In this example we wanted to know at which pressure the lattice parameter c of ZrTiO4 (P-4m2) reached 5.1206 Å, within 0.0050 Å. We answered this with PBEsol calculations in Quantum ESPRESSO. We restricted ourselves to 0, 2, 4, 6 and 8 GPa, because no calculations could be carried out at any other setting.

We began with a run at 0 GPa, which gave 5.1519 Å. We were too high at this stage. Since pressure usually shortens the lattice parameters, we moved to 2 GPa, on the side that should correct this. That run gave 5.1210 Å. That was close enough, and the search ended here.